Search over strain along [010] under uniaxial stress for the target minimum direct gap of Ta2O5 (Cmmm)

At which strain along [010] under uniaxial stress does the minimum direct gap of Ta2O5 (Cmmm) come to 4.959 eV, within 0.009 eV? Calculations with PBE0+D3(BJ) in the unnamed plane-wave code answer this. Structures: relaxed in advance with PBE, not with the method used for these values. The set of permitted settings is -2, -1, 0, +1 and +2 %. Runs outside this set are not possible.

The first run, at 0 %, gives 4.911 eV. Since the result falls short of the target and a single point gives no direction, a probe at +2 % follows. It returns 5.002 eV. Drawing a straight line through the last two points puts the target near +1.1 %. The run at +1 %, the closest available setting, gives 4.957 eV. This satisfies the tolerance, so no further runs are needed. Total: three runs.